### Matching a target mean nearest-neighbour distance in GdScO3 (Pnma) by varying the share of Gd replaced by Y

The share of Gd replaced by Y is sought at which the mean nearest-neighbour distance of GdScO3 (Pnma) reaches 2.113 Å, within 0.001 Å. This is answered by calculations with PBEsol in the unnamed plane-wave code. Calculations can be carried out at 0, 25, 50, 75 and 100 %, and at no other settings.

A first run at 75 % gives 2.108 Å. This is too low. From one run, the direction is not known. So a second run is made at 50 %. It gives 2.110 Å. The last change helped, but not enough. So the search goes further, to 25 %. There, 2.113 Å is found. The tolerance is met, so no further runs are needed.